The aim is to find the biaxial strain in the (001) plane at which AlB2PN2 (I-4m2) attains a strain normal to the plane of -1.58 % (tolerance 0.20 %). Calculations with PBEsol in VASP are used to answer this. Calculations are available only at the following settings: -2.4, -1.2, +1.2 and +2.4 %.

The search begins at +1.2 %, which gives -0.83 %. At this stage the result is too high. It is known that a crystal that is stretched in a plane usually gets thinner across it. The search therefore moves to +2.4 %, where the value is -1.68 %.

The value is sufficiently close to the target of -1.58 %, and the search is complete after two runs. An interpolation between the runs places the exact value of -1.58 % at approximately +2.26 %.